This entry looks for the share of Sr replaced by Ba at which SrClF (P4/nmm) has a maximum zone-centre vibration frequency of 287 cm⁻¹, within 2 cm⁻¹. The runs use PBE in VASP 6.6.1. The settings that can be computed are 0, 25, 50, 75 and 100 %.

Starting at 0 % gives a value of 313 cm⁻¹.

The first run sat at the edge of the available settings. It came out too high. Settings on only one side are left to try. The run with 25 % gives 310 cm⁻¹.

The last change moved the value the right way. Going further, to 50 %, gives 296 cm⁻¹.

The last two points, joined by a straight line, meet the target at about 66 %. The closest setting on offer is 75 %. There the value is 287 cm⁻¹.

That meets the target. The answer is 75 %, with 287 cm⁻¹.

The following table collects the runs discussed above, from first to last.

```
share replaced (%)  max. vibration at Γ (cm⁻¹)
0                                          313
25                                         310
50                                         296
75                                         287
```